Tuning the mean nearest-neighbour distance of Te (Pm-3m) by varying the share of Te replaced by S

Runs with PBE in VASP were used to locate the share of Te replaced by S at which the mean nearest-neighbour distance of Te (Pm-3m) equals 3.0062 Å to within 0.0300 Å. Runs are restricted to the following settings: 0, 37.5, 75 and 100 %.

At 0 %, the first calculation gives 3.2009 Å. The first result, taken at the outermost setting, exceeded the target. The search can only move one way from there, so 75 % followed, giving 2.7609 Å. Linearly, the last two runs point to about 33 %. The nearest setting is 37.5 %, and the calculation there gives 2.9933 Å. This is close enough to 3.0062 Å, and the search ends after three runs.

Here are all the runs described above, in the order they were made:

```
share replaced (%),mean nearest-neighbour distance (Å)
0,3.2009
75,2.7609
37.5,2.9933
```